Using UPET with PET-OMat-S, we search for the strain along [100] under uniaxial stress at which the density of LiMnRhO4 (Imma) equals 5.106 g/cm³ within 0.005 g/cm³. Calculations can only be run at the following settings: -2, -1, 0, +1 and +2 %.

At 0 %, the first calculation gives 5.083 g/cm³. The value so far is too low. Since stretching a crystal usually lowers its density, the next setting should be −1 %, which gives 5.108 g/cm³. That is within the tolerance, so the search finishes after two runs.